The share of Rb replaced by Cs giving RbCl (CsCl type) a lattice parameter a of 3.96 Å (within 0.01 Å) is sought. Each run uses PBEsol in VASP. Runs are available only at 0, 25, 50, 75 and 100 %.

At 75 %: 4.03 Å. To see which way to go from a value that is too high, run at 100 %. It gives 4.07 Å. Estimate by straight line: 31 %. Next run at 25 %: 3.94 Å. The results at 25 % and 75 % enclose the target, so 50 % is next. Result: 3.99 Å. No setting meets the tolerance. 25 % and 50 % are neighbouring settings and the target of 3.96 Å lies between their results, but neither is close enough. Closest: 25 %, at 3.94 Å. Linear interpolation between the two reaches the target at about 35 %.